At which biaxial strain in the (100) plane does the volume per atom of BSbN2 (C2/m) reach 13.674 Å³, within 0.040 Å³? Calculations with rVV10 in the unnamed code answer this. Runs are possible only at -2.4, -1.2, 0, +1.2 and +2.4 %.

A run at 0 % comes first. It gives 14.097 Å³. The current value is too high. The next setting follows from physics, because stretching a crystal usually gives it more volume. We choose −2.4 %. It yields 13.683 Å³. This is within the tolerance of the target, 13.674 Å³. The search ends here, after two runs.